**Biaxial strain in the (001) plane as a handle on the basal-plane product of resistivity and mean free path of Sn (I4_1/amd)**

Which biaxial strain in the (001) plane gives Sn (I4_1/amd) a basal-plane product of resistivity and mean free path of 7.793 ×10⁻¹⁶ Ω m², within 0.010 ×10⁻¹⁶ Ω m²? Calculations with PBEsol in VASP 6.6.1 will tell us. Our options for the calculation are 0, +0.8, +1.6 and +2.4 %. Any answer has to be one of these.

The first run, at 0 %, gives 7.851 ×10⁻¹⁶ Ω m². Look at where we started: an end of the range, and the value was already too high. Only one direction is left, so we go to +0.8 %, which gives 7.838 ×10⁻¹⁶ Ω m². Since the step was in the right direction but too small, +2.4 % is next, and it gives 7.614 ×10⁻¹⁶ Ω m². Now we've bracketed it somewhere between +0.8 % and +2.4 %. The next run is at +1.6 %, between the two, and gives 7.795 ×10⁻¹⁶ Ω m². Close enough to 7.793 ×10⁻¹⁶ Ω m², and the search ends after four runs.